Target band gap of AlB3N4 (Imm2): determination of the required pressure

The pressure at which the band gap of AlB3N4 (Imm2) reaches 2.49 eV within 0.02 eV is sought. It is determined by optB88-vdW calculations with SIESTA 5.4.2. Prior to these calculations, the structures had been relaxed with r2SCAN+rVV10. Runs are restricted to 0, 1, 2 and 4 GPa, and no other settings can be used.

Starting at 0 GPa, the result is 2.61 eV. A result above the target was obtained at the very first setting, which lay at one end of the range. Only one direction was therefore left open, and 1 GPa was run next, giving 2.52 eV. The last step went the right way but not far enough, so 2 GPa is tried next. It gives 2.44 eV. The search ends without a match. The results for 1 GPa and 2 GPa, which are adjacent settings, bracket 2.49 eV, yet both fall outside the tolerance. 1 GPa comes closest, at 2.52 eV. Linear interpolation places the target at roughly 1.4 GPa.